The goal is a density of 4.94 g/cm³ for CoNiSi4 (P4/mmm), within 0.01 g/cm³, by adjusting the biaxial strain in the (001) plane. The runs below were done with SevenNet-0 in SevenNet. The set of settings is fixed at -4.5, -3, -1.5 and 0 %, and runs outside that set are not possible.

The first run, at -3 %, gives 4.90 g/cm³. Here it helps to recall that stretching a crystal usually lowers its density. The value is currently too low, so the next run uses -4.5 % and gives 4.94 g/cm³. That falls within the tolerance around the target, which ends the search.